The aim is the biaxial strain in its plane that brings the minimum direct gap of ZrHfS4 (single layer) to 1.88 eV within 0.02 eV. The calculations use LAK in VASP 6.6.1. The geometries entering these calculations had been relaxed with PBEsol. Calculations are available only at 0, +0.75, +1.5 and +3 %.

At +0.75 %, the first calculation yields 1.80 eV.
The value is too low. One run cannot indicate the direction, so we add a second run at +1.5 %, which gives 1.88 eV.
This value falls within the tolerance, and no further runs are needed.